Which of 9 crystals with the wurtzite structure has a band gap of 2.407 eV, to within 0.090 eV? To find out, the band gap is calculated for one candidate at a time with rSCAN in VASP.

The table that follows sets out the volume per atom for each candidate, taken from earlier calculations.

| candidate | volume per atom (Å³) |
|---|---|
| AlSb | 29.5 |
| GaAs | 22.8 |
| BP | 11.6 |
| InSi | 26.8 |
| BAs | 13.7 |
| BeO | 6.8 |
| InSb | 35.3 |
| PdTe | 26.4 |
| GaN | 11.4 |

Previous results for crystals with the wurtzite structure suggest a useful rule: where the volume per atom is larger, the band gap is mostly smaller. The search makes use of this.

1. The search opens with InSi, and the result is 0.000 eV.
2. Too low, so we turn to a smaller volume per atom, choosing BAs (13.7 Å³), which gives 1.341 eV.
3. Since the value is below the target, a crystal with a smaller volume per atom comes next. GaN, whose volume per atom is 11.4 Å³, yields 2.356 eV.

This is the crystal being sought, so the search ends here.